# A target ionisation energy among films with (0001) faces

This exercise looks for an ionisation energy of 5.87 eV, within 0.20 eV, among 14 films with (0001) faces. Candidates are run one after the other with PBE in GPAW 26.7.0.

Known values of the band gap from earlier calculations are given for all candidates in the table below.

```json
[
  {"candidate": "MgSiO3(0001)", "crystal structure": "R-3", "film": "9.1 Å", "band gap (eV)": 4.04},
  {"candidate": "ScIn3O6(0001)", "crystal structure": "–", "film": "10 Å, Sc at the surface", "band gap (eV)": 1.91},
  {"candidate": "SiGe(0001)", "crystal structure": "R-3m", "film": "6.5 Å, H-capped", "band gap (eV)": 1.32},
  {"candidate": "LuF3(0001)", "crystal structure": "P-3c1", "film": "3.4 Å", "band gap (eV)": 5.83},
  {"candidate": "Te(0001)", "crystal structure": "P3_121", "film": "5.9 Å", "band gap (eV)": 0.42},
  {"candidate": "Si5S2O8(0001)", "crystal structure": "–", "film": "9 Å, S at the surface", "band gap (eV)": 2.88},
  {"candidate": "AlP(0001)", "crystal structure": "R-3m", "film": "6.6 Å", "band gap (eV)": 2.16},
  {"candidate": "Si(0001)", "crystal structure": "P6_3/mmc", "film": "19.1 Å, H-capped", "band gap (eV)": 0.62},
  {"candidate": "Si15Sb2N18(0001)", "crystal structure": "–", "film": "7 Å, Sb at the surface", "band gap (eV)": 1.48},
  {"candidate": "Al2O3(0001)", "crystal structure": "R-3c", "film": "6.6 Å", "band gap (eV)": 4.89},
  {"candidate": "K3P(0001)", "crystal structure": "P6_3/mmc", "film": "15.2 Å", "band gap (eV)": 0.25},
  {"candidate": "Ge(0001)", "crystal structure": "P6_3/mmc", "film": "13.4 Å, H-capped", "band gap (eV)": 0.00},
  {"candidate": "Rb3Bi(0001)", "crystal structure": "P6_3/mmc", "film": "5.8 Å", "band gap (eV)": 0.16},
  {"candidate": "Al2Rh4S9(0001)", "crystal structure": "–", "film": "8 Å, Al at the surface", "band gap (eV)": 0.83}
]
```

The search is guided by earlier results for films with (0001) faces: where the band gap is larger, the ionisation energy is mostly higher too. First we calculate Si(0001): the ionisation energy is 4.50 eV. Since the value is below the target, the next choice is AlP(0001), whose band gap is larger at 2.16 eV. The result is 5.59 eV. The last two results, joined by a straight line, point to a band gap near 2.56 eV. Running Si5S2O8(0001), whose band gap of 2.88 eV is the nearest among those left, gives 7.13 eV. The search ends without a match. Based on the results so far and the search rule, the wanted crystal should have a band gap between 2.16 eV and 2.88 eV, but none of the untried candidates falls in that range. The closest result came from AlP(0001), with 5.59 eV.